Goal for Al4NiPt3 (R3): find the biaxial strain in the (0001) plane that gives a volume per atom of 14.093 Å³, to within 0.040 Å³. Runs are done in VASP at the PBEsol level. Calculations are limited to -2.4, -1.2, 0, +1.2 and +2.4 %.

Starting at 0 %, the calculation gives 13.896 Å³. Current value too low. As stretching a crystal usually gives it more volume, +2.4 % is the setting to try now. It gives 14.271 Å³. A straight line through the last two runs reaches the target at about +1.3 %. The nearest available setting is +1.2 %, which gives 14.080 Å³. Close enough to 14.093 Å³. Stopped after three runs.